I search for the strain along [1-100] under uniaxial stress that gives NbMoSe2S2 (P3m1) a volume per atom of 19.105 Å³, within 0.009 Å³. The runs use PBE+D3(BJ) in VASP. The available runs cover -1.5, -1, -0.5 and 0 %, with nothing in between.

The first run, at 0 %, gives 19.184 Å³.

At this point the result is too high, and stretching a crystal usually gives it more volume. That points to -0.5 %, and the run there gives 19.110 Å³.

This meets the target 19.105 Å³ within the tolerance, so no further runs are needed.